Objective: find the biaxial strain in the (0001) plane at which the volume per atom of WMoSeS3 (P3m1) reaches 18.66 Å³ within 0.02 Å³. Each run is a MACE-MPA-0+D3(BJ) calculation in MACE 0.3.16. Runs are available only at the following settings: -0.5, 0, +0.5 and +1 %.

The initial calculation at 0 % yields 18.40 Å³. The current result is too low. It is known that stretching a crystal usually gives it more volume. Accordingly, +0.5 % is chosen next. Result: 18.53 Å³. A straight line through the two most recent results crosses the target at approximately +1.00 %. Calculated at +1 %: 18.67 Å³. This is within the tolerance, and the search ends.